### The mean nearest-neighbour distance of crystals of four elements and the search for a target value

The aim is to find, among 11 crystals of four elements, a crystal whose mean nearest-neighbour distance is 1.8251 Å within 0.0300 Å. Each candidate is calculated in turn with PBE0 in VASP.

The table gives the mean atomic mass, already known, for every candidate.

| candidate | mean atomic mass (u) |
|---|---|
| MgSnPbTe3 (P3m1) | 122.2 |
| Mg2ScCuS4 (I-42m) | 35.7 |
| AlSiCN (P3m1) | 20.3 |
| SrGaSiH (P3m1) | 46.6 |
| KMg2GaS4 (I-42m) | 35.7 |
| MgSnPbS3 (P3m1) | 74.4 |
| Mg2GaAgS4 (I-42m) | 44.3 |
| AlCd2AuTe4 (I-42m) | 119.9 |
| Mg2AlCuS4 (I-42m) | 33.4 |
| Na2AlBSe4 (I-4) | 50.0 |
| AlAg2BSe4 (I-4) | 71.2 |

Among crystals of four elements, a higher mean atomic mass mostly goes with a larger mean nearest-neighbour distance, according to earlier results. The choice of candidate follows this.

Calculated first, MgSnPbTe3 gives a mean nearest-neighbour distance of 3.0956 Å. That is too high, so a crystal with a lower mean atomic mass comes next: AlSiCN, with 20.3 u. It gives 1.8418 Å. This crystal meets the target within the tolerance, which ends the search.